Finding the strain along [1-100] under uniaxial stress that gives SiGe (P3m1) the wanted volume per atom

In this exercise, the strain along [1-100] under uniaxial stress is varied until the volume per atom of SiGe (P3m1) lies within 0.010 Å³ of 21.932 Å³. The volume per atom is calculated with PBE in GPAW. Runs can only be set up at the following settings: -1.5, -1, -0.5 and 0 %.

The search begins at 0 %, which gives 22.064 Å³. So far the result is too high, and it is known that stretching a crystal usually gives it more volume. The search therefore continues with -0.5 % and obtains 21.995 Å³. A straight line through the last two runs reaches the target at about -0.96 %. The nearest available setting is -1 %, which gives 21.926 Å³. This result lies within the tolerance, and the search ends here.